Searching crystals that contain chromium for a crystal with the transverse speed of sound I need

Out of 16 crystals that contain chromium, which one has a transverse speed of sound of 3.302 km/s within 0.100 km/s? Candidates are calculated one at a time with MACE-MPA-0 in MACE 0.3.16 to answer this. Earlier calculations already give the volume per atom for every candidate, as listed here:

| candidate | structure | volume per atom (Å³) |
|---|---|---|
| Nb2CrSi6 | C222 | 13.85 |
| ScCrAu2O4 | P-3m1 | 13.40 |
| Ti3V5Cr16 | P-43m | 12.96 |
| ZrNb2CrN4 | Cm | 10.90 |
| TaNbCrC3 | P3m1 | 10.36 |
| CrMoN2 | P6_3/mmc | 9.32 |
| VCr2AlSe6 | R3 | 20.61 |
| CrBeN2 | P6_3/mmc | 7.28 |
| Cr2AlSbSe6 | R3 | 24.23 |
| CrFeNi3Pt3 | P-4m2 | 13.29 |
| Ti2CrN3 | P-3m1 | 9.10 |
| ZrCrMoN3 | P3m1 | 10.36 |
| HfCrC2 | R-3m | 10.17 |
| Ti4Cr4CN7 | Amm2 | 8.88 |
| Zr4Cr3N7 | C2/m | 10.73 |
| CrIn2TeO8 | Cmmm | 12.24 |

For crystals that contain chromium, earlier results show that the transverse speed of sound is mostly lower where the volume per atom is larger, so the search follows that trend. The first candidate is Ti3V5Cr16, and its transverse speed of sound comes out at 3.197 km/s. As the result lies below the target, the search continues with ZrNb2CrN4, where the volume per atom is smaller at 10.90 Å³, and obtains 3.766 km/s. A straight line through the last two results puts the target at a volume per atom of about 12.58 Å³. Of the remaining candidates, CrIn2TeO8 comes closest at 12.24 Å³, and it gives 3.281 km/s. This is the crystal we were looking for, so the search stops here.